Our task is to find, among 15 films that contain tellurium, a crystal whose ionisation energy is 5.193 eV, within 0.040 eV. We use PBEsol in Quantum ESPRESSO and calculate one candidate after another. Earlier calculations give us the band gap of every candidate, listed here:

```
candidate           crystal structure    film  band gap (eV)
ZnTe(10-10)                    P6_3mc   7.4 Å            1.4
HgTe(110)                 zinc blende  13.8 Å            0.3
VSbTe4(100)                    Pmn2_1   3.6 Å            0.6
ZnCd2Te3(110)                  Cmc2_1   4.4 Å            2.4
CdHg4Te5(100)                   I-4m2   9.2 Å            0.7
Cd5TeSe2S2(100)                 I-4m2   4.3 Å            1.6
Mg3Te2S(11-20)                   P3m1  10.9 Å            2.3
MgCd4Te2Se3(11-20)                R3m   6.6 Å            1.6
Sc2GeTe4(100)                   I-4m2  14.6 Å            0.4
Pb2TeSe(100)                     C2/m   7.2 Å            0.3
PbTe(110)                   rock salt  11.4 Å            0.2
GaAuTeSe(11-20)                   R3m   4.3 Å            1.6
Zn4Te2SeS(11-20)                 P3m1   8.2 Å            2.0
CdTe(10-10)                  wurtzite   4.0 Å            1.8
SnPb2Te2Se(11-20)               P-3m1   8.9 Å            0.6
```

For films that contain tellurium, a larger band gap mostly goes with a higher ionisation energy, as earlier results show. That helps us decide which candidate to try. The first candidate is Cd5TeSe2S2(100), which gives 5.382 eV. That is too high, so next we try a crystal with a smaller band gap: CdHg4Te5(100), whose band gap is 0.7 eV. It gives 4.949 eV. A linear estimate based on the last two results points to a band gap of about 1.2 eV. We pick ZnTe(10-10), whose band gap of 1.4 eV is nearest among the remaining crystals, and get 5.186 eV. This crystal matches the target of 5.193 eV, so we are done after three runs.